The task: find, among 11 crystals of space group P2_13 that contain selenium, a crystal whose density is 8.13 g/cm³, within 0.08 g/cm³. Each candidate gets its own MACE-MPA-0 calculation in MACE.

The mean atomic mass is known for all candidates. The table collects it.

```
candidate  mean atomic mass (u)
PdTeSe                      104
NiSnSe                       85
PdSeS                        72
IrSbSe                      131
RhSbSe                      101
NiSbSe                       86
PdSnSe                      101
PdBiSe                      131
PdSbSe                      102
NbPdSe                       93
PdAsSe                       87
```

Among crystals of space group P2_13 that contain selenium, a higher mean atomic mass mostly goes with a higher density, according to earlier results. This guides our next pick. We start with IrSbSe, whose density comes out at 10.67 g/cm³. Too high. A lower mean atomic mass should help, so we try NbPdSe (93 u) and get 8.18 g/cm³. With this crystal the search is complete after two runs, since it is the one we are looking for.